The aim is to find the strain along [100] under uniaxial stress at which the minimum direct gap of Cd3Te2Se (I-4m2) comes to 0.425 eV, within 0.008 eV, using PBEsol calculations in GPAW. Calculations can be carried out only at the following settings: -3.6, -2.4, -1.2 and 0 %.

The search starts at 0 %, which gives 0.475 eV. With the first run at the end of the available range and its result too high, all remaining candidates lie on one side. -1.2 % is tried next and gives 0.428 eV. That result lies within the tolerance, so the search stops here after two runs.